Which of 9 crystals that contain sulfur has a band gap of 1.06 eV, within 0.09 eV? The band gap is calculated with B3PW91 in PySCF 2.15.1, one candidate at a time. Before these calculations, the structures were relaxed with PBE, which is not the method used here. For all candidates the mean atomic mass is known in advance, as listed here.

| candidate | structure | mean atomic mass (u) |
|---|---|---|
| ZnS | zinc blende | 48.72 |
| Pb4TeS3 | Pm-3m | 131.57 |
| Pb2SeS | P4/mmm | 131.36 |
| CaS | rock salt | 36.07 |
| Sc2GeS4 | I-4m2 | 41.54 |
| Pb4SeS3 | Pm-3m | 125.49 |
| Cd4Te2SeS | Pm | 101.98 |
| Hg2Pb2Se3S | Pm | 135.57 |
| Pb2TeS | P4/mmm | 143.51 |

Among crystals that contain sulfur, a higher mean atomic mass has in earlier results mostly gone with a smaller band gap. The search makes use of this.

The calculation for Hg2Pb2Se3S, the first candidate, gives a band gap of 1.31 eV. The result exceeds the target, so the search turns to a higher mean atomic mass. With Pb2TeS, whose mean atomic mass is 143.51 u, the value is 1.08 eV. This matches the target of 1.06 eV within the tolerance, so the search is complete.